Among 12 crystals of space group C2, the question is which has a volume per atom of 29.5 Å³, within 0.7 Å³. To answer it, candidates are calculated in turn with PBE in CP2K.

The table below lists each candidate with its mean atomic mass, which is known in advance.

| candidate | mean atomic mass (u) |
|---|---|
| HfTiSi2Ge2 | 71 |
| Ge2Se3S | 69 |
| Sn3TeSeS | 99 |
| ZrTi2O6 | 31 |
| ScInCu2W4O16 | 53 |
| HfSi5Ge6 | 63 |
| W2MoSi4Ge2 | 80 |
| Ti2SiGe3 | 57 |
| Si2CO6 | 18 |
| AlGa2In4As7 | 82 |
| AlInCu2W4O16 | 53 |
| Si4GeSnO12 | 28 |

Earlier data on crystals of space group C2 show a tendency that helps here. Those with a higher mean atomic mass mostly also have a larger volume per atom, and the next candidate is chosen accordingly.

First calculated is Si4GeSnO12, and the result is 13.9 Å³. The value is too low. A higher mean atomic mass should help, so W2MoSi4Ge2 (80 u) is next. Its result is 14.2 Å³. That is too low, so the next candidate has a higher mean atomic mass: Sn3TeSeS, with 99 u. It gives 29.5 Å³. With this result the search is complete, and this is the crystal that was looked for.